In this exercise, the biaxial strain in the (100) plane is varied until the mean nearest-neighbour distance of CsPbBrCl2 (P4/mmm) lies within 0.0030 Å of 3.0426 Å. The mean nearest-neighbour distance is calculated with r2SCAN in VASP. You may choose from -3, -2, -1 and 0 %, and no other settings are possible.

Starting at 0 %, the result is 3.0963 Å.

So far the result is too high, and it is known that stretching a crystal usually moves its atoms apart. The search therefore continues with −2 % and obtains 3.0598 Å.

Next, a linear estimate from the last two runs gives about −2.9 %, so the run is made at −3 %. It gives 3.0418 Å.

With 3.0418 Å at −3 %, the search is finished after three runs.